**Determination of the biaxial strain in the (10-10) plane yielding a specified band gap for Al2SbAs (P3m1)**

For Al2SbAs (P3m1), the biaxial strain in the (10-10) plane that brings the band gap to 0.59 eV within 0.02 eV was sought through calculations with HSE06 in PySCF 2.15.1. The structures used had been relaxed beforehand with PBEsol. Calculations can be performed only at the following settings: -3.6, -2.4, -1.2 and 0 %.

The search was begun at 0 %, where 0.92 eV was obtained. With the first run placed at the end of the range and its value found to be too high, the settings on one side were excluded. The calculation at -2.4 % followed and gave 0.74 eV. A straight line through the last two runs reaches the target at about -4.4 %. The nearest available setting, -3.6 %, gave 0.58 eV. With this, the target was reached to within the tolerance after three runs in total.

A complete list of the runs, arranged in order of execution, is given in the following table.

| strain (%) | band gap (eV) |
|---|---|
| 0 | 0.92 |
| -2.4 | 0.74 |
| -3.6 | 0.58 |